The aim was to find the pressure at which the volume per atom of SrZrAl2O6 (R32) reached 10.22 Å³, within 0.04 Å³. This was answered with PBEsol calculations in VASP 6.6.1. No runs were possible between or beyond the listed settings, which were 0, 4, 8 and 16 GPa.

The run at 16 GPa came first and gave 9.47 Å³. So far the value had been too low. It is known that pressure lowers the volume per atom. On that basis 4 GPa was chosen next, and it gave 9.98 Å³. A straight line through the last two runs reached the target at about −1.6 GPa. The nearest setting available, 0 GPa, gave 10.19 Å³. The value lay within the tolerance, which ended the search.